The question is at which biaxial strain in the (0001) plane the density of ScGaN2 (R-3m) reaches 5.464 g/cm³, within 0.006 g/cm³. I answer it with PBE calculations in CP2K 2026.2. Keep in mind that the setup allows -0.5, 0, +0.5 and +1 % and nothing else.

The first run, at 0 %, gives 5.554 g/cm³. The value so far is too high. Since stretching a crystal usually lowers its density, I move to +0.5 %, which gives 5.511 g/cm³. A straight line through the last two runs reaches the target at about +1.05 %. The nearest setting available is +1 %, and it gives 5.468 g/cm³. That result is close enough to 5.464 g/cm³, and the search ends after three runs.